## Finding the biaxial strain in the (110) plane at which CuAs2O4 (P4_2/mbc) attains a chosen in-plane stress

This section concerns the biaxial strain in the (110) plane needed for the in-plane stress of CuAs2O4 (P4_2/mbc) to reach 1.88 GPa, within a tolerance of 0.20 GPa. I ran r2SCAN+D3(BJ) calculations in VASP at successive settings. Calculations can be carried out only at the following settings: -1.5, -0.75, +0.75 and +1.5 %.

The first run, at +0.75 %, gave 0.99 GPa.

It is known that more stretching needs more tensile stress. As my value so far was too low, I moved to +1.5 %, where the calculation gave 1.89 GPa.

The result agrees with the target within the tolerance, and the search was complete after two runs.

If I interpolate between the runs, I obtain about +1.492 % as the setting giving exactly 1.88 GPa.